**Tuning the maximum zone-centre phonon frequency without LO shift of Al4Sb2AsP (Cm) by biaxial strain in the (100) plane**

Target: maximum zone-centre phonon frequency without LO shift of Al4Sb2AsP (Cm) equal to 401 cm⁻¹, tolerance 1 cm⁻¹. Variable: biaxial strain in the (100) plane. Method: PBEsol. Program: VASP. Runs are available only at the following settings: -1, 0, +1 and +2 %.

The initial calculation at 0 % yields 407 cm⁻¹. Result too high. To establish the direction, the next run is at -1 %: 411 cm⁻¹. Reversing direction, the run at +2 % gives 401 cm⁻¹. The tolerance is met. No further runs are made.